Selection from crystals of space group R-3m by band gap

One candidate at a time, the band gap of 13 crystals of space group R-3m is calculated with revPBE in Quantum ESPRESSO until one comes to 0.723 eV, within 0.100 eV. The crystal structures had been relaxed beforehand with PBEsol. Each candidate's mean atomic mass is available in advance, as listed here.

```
candidate	mean atomic mass (u)
Y2Al3N5	33
Pb2TeSe	155
Hf3W2N5	97
Mg3ZnO4	25
Bi3Sb2Te5	151
Hf2Ta3N5	97
Pb2TeS	144
Mn2NF	36
SiGe5N8	36
MgO	20
WB2	68
AlGaAg6F12	49
Ta4WC5	97
```

Among crystals of space group R-3m, a higher mean atomic mass mostly goes with a smaller band gap, according to earlier results. The search uses this.

Run 1 is Mn2NF. Its band gap is 0.000 eV.

The result falls short of the target. Next is a crystal with a lower mean atomic mass, Mg3ZnO4 (25 u), which gives 3.487 eV.

Joining the last two results by a straight line, the target corresponds to a mean atomic mass near 34 u. Next is Y2Al3N5, at 33 u, giving 0.668 eV.

This crystal meets the criterion, so no further candidates are checked.